Suppose we want the band gap of La2Mn2Se2O3 (I4/mmm) to be 1.24 eV, within 0.01 eV. At which strain along [100] under uniaxial stress does this happen? We find out through calculations with r2SCAN, run in the unnamed plane-wave code. Only -3, -2, -1 and 0 % are available as settings for the runs, and any answer must be chosen from among them.

We begin with a first run at -3 %, which gives 1.21 eV. Since the first run sat at the edge of the available settings and its value was too low, all remaining candidates lie on one side. Of these, -1 % comes next, and it gives 1.28 eV. A linear estimate from the last two runs points to roughly -2.1 %. The nearest setting we can use is -2 %, which gives 1.24 eV. That result is close enough to the target, 1.24 eV, and the search ends after three runs.